# A target Fermi velocity among crystals of the Cu3Au type

The task is to find, among 15 crystals of the Cu3Au type, a crystal whose Fermi velocity is 5.77 ×10⁵ m/s to within 0.30 ×10⁵ m/s. I run PBEsol calculations in GPAW for one candidate after another. The table shows the volume per atom of the candidates, taken from earlier calculations.

| candidate | volume per atom (Å³) |
|---|---|
| HfCo3 | 12.47 |
| RuW3 | 15.24 |
| PtW3 | 15.39 |
| AgAu3 | 17.08 |
| YGa3 | 18.64 |
| V3Ag | 14.03 |
| VRh3 | 13.34 |
| Ir3Mo | 14.22 |
| Mg3Al | 20.58 |
| AlFe3 | 11.80 |
| Mg3Cd | 21.24 |
| Fe3Ni | 10.73 |
| AgW3 | 15.63 |
| AgPt3 | 15.31 |
| NbRh3 | 14.29 |

Among crystals of the Cu3Au type, a larger volume per atom mostly goes with a higher Fermi velocity, as earlier results show. This tells me which candidate to try.

I begin the search with YGa3 and obtain a Fermi velocity of 7.60 ×10⁵ m/s. Too high, so the next candidate should have a smaller volume per atom. I pick AgAu3, with 17.08 Å³, which gives 10.08 ×10⁵ m/s. Contrary to the rule of thumb, AgAu3 takes the value further from the target. Evidently the volume per atom does not decide everything, and I continue. To bring the value down, I go to a crystal with a smaller volume per atom: HfCo3 (12.47 Å³). It gives 2.38 ×10⁵ m/s. A straight line through the last two results puts the target at a volume per atom of about 14.50 Å³. Of the crystals left, NbRh3 comes nearest, with 14.29 Å³, and it gives 5.28 ×10⁵ m/s. That is too low, so I turn to a crystal with a larger volume per atom: RuW3, whose volume per atom is 15.24 Å³. It gives 5.91 ×10⁵ m/s. This candidate is the one I wanted, found after five runs.